We want the biaxial strain in the (0001) plane at which the band gap of AlGa7N8 (P3m1) comes to 2.15 eV, give or take 0.01 eV, and we are finding it with PBE in CP2K 2026.2. Before these calculations, we relaxed all structures with PBEsol. Only -2, -1, 0, +1 and +2 % are open to us as settings for the runs.

First up is the run at +2 %, which gives 1.90 eV. A value that is too low from the very end of the range narrows things down to one side. Our next run therefore used +1 %, and it returned 2.03 eV. The linear estimate from the two most recent runs is about +0.1 %, so we went to the nearest available setting, 0 %. That gives 2.09 eV. Drawing a straight line through the last two results puts the target near -1.0 %. We ran the closest available setting, -1 %, and got 2.13 eV. That step went the right way but not far enough, so we moved on to -2 %. It gives 2.15 eV. We are now within the tolerance of the target, so no further runs are needed. In total the search took five runs.